**Which share of P replaced by Ge gives PtSn3P2 (P1) the wanted lattice parameter a**

This exercise finds the share of P replaced by Ge giving PtSn3P2 (P1) a lattice parameter a of 5.3947 Å, within 0.0004 Å. All runs are PBEsol calculations in the unnamed plane-wave code. Only the settings 0, 8.33, 12.5 and 25 % are available for runs.

The search begins at 12.5 %, with a result of 5.3919 Å. The result falls short of the target. A second run at 25 % is needed to see the trend, and it yields 5.3734 Å. The last step went the wrong way. The next run, on the other side at 8.33 %, gives 5.3939 Å. The last step went the right way but not far enough. The next run, at 0 %, gives 5.3948 Å. The target is reached at 0 %, with 5.3948 Å. This took four runs.